## Screening crystals that contain aluminium for a chosen formation energy

We have 12 crystals that contain aluminium, and we want the one whose formation energy comes to -0.1685 eV/atom, give or take 0.0400 eV/atom. Each candidate gets its own LAK calculation in VASP 6.6.1. Earlier calculations give us the volume per atom of every candidate, as listed here:

| candidate | volume per atom (Å³) |
|---|---|
| Al2SnC2 (P-3m1) | 14.135 |
| ScAl2B3N6 (P31m) | 9.008 |
| TiNb2AlC2 (P6_3/mmc) | 13.473 |
| AlSnTe2 (P4/mmm) | 30.578 |
| AlAuTe2 (P-3m1) | 25.999 |
| AlCu (CsCl type) | 13.296 |
| ScAlInN3 (P3m1) | 10.974 |
| AlBPN (P3m1) | 11.588 |
| Al3SbAs2 (C222) | 25.813 |
| HfAlNi (P-62m) | 15.851 |
| Al3Cu2 (P-3m1) | 14.898 |
| LaAlO3 (R-3c) | 11.140 |

Earlier results give a useful rule for crystals that contain aluminium: where the volume per atom is larger, the formation energy is mostly higher as well. We let this guide the choice.

First up is AlBPN, with a formation energy of -0.8577 eV/atom.

With the value below the target, Al3Cu2 is tried next for its larger volume per atom of 14.898 Å³. The result is -0.1455 eV/atom.

This is the one, so we stop the search here.